The question is at which strain along [100] under uniaxial stress the mean nearest-neighbour distance of TiTaWMo (Pmmn) reaches 2.718 Å, to within 0.002 Å. We answer it by calculation with MACE-MPA-0 in MACE 0.3.16. We should keep in mind that runs can only be made at the following settings: -3, -1.5, 0, +1.5 and +3 %.

A first run at 0 % yields 2.713 Å. The value so far is too low. Since stretching a crystal usually moves its atoms apart, the next setting should lie on the side this indicates, and so we take +1.5 %, which gives 2.721 Å. No setting delivers a result within the tolerance. The target of 2.718 Å is bracketed by the adjacent settings 0 % and +1.5 %, but neither one is close enough. We therefore report +1.5 %, with 2.721 Å, as the nearest, and note that a linear estimate puts the target at about +0.9 %.